**Finding the uniaxial strain along x that gives Ge (diamond) a chosen shortest interatomic distance**

The uniaxial strain along x is varied until the shortest interatomic distance of Ge (diamond) comes to 2.424 Å, within 0.004 Å. The runs use PBEsol in the unnamed plane-wave code. Runs can only be done at -4.19, 0, +1.88 and +4.94 %.

The first run, at 0 %, gives 2.458 Å.

So far the result is too high. It is known that stretching a crystal usually moves its atoms apart. This points to -4.19 % as the next setting, which gives 2.424 Å.

That meets the target within the tolerance, so the search finishes with two runs.